**Finding the biaxial strain in the (0001) plane that gives ZnSiN2 (R-3m) a set minimum direct gap**

For ZnSiN2 (R-3m), the biaxial strain in the (0001) plane that gives a minimum direct gap of 2.70 eV, within 0.02 eV, is sought with PBE calculations in VASP. Available settings for runs: -3, -2, -1 and 0 %, and none in between.

A first calculation at −3 % yields 3.07 eV.
The first run used the extreme setting and gave a value that is too high, so only settings on one side remain. The next is −1 %, which gives 2.84 eV.
A linear estimate from the last two runs puts the target near +0.2 %. The closest setting, 0 %, yields 2.70 eV.
That meets the target of 2.70 eV within tolerance. The search stops here, after three runs.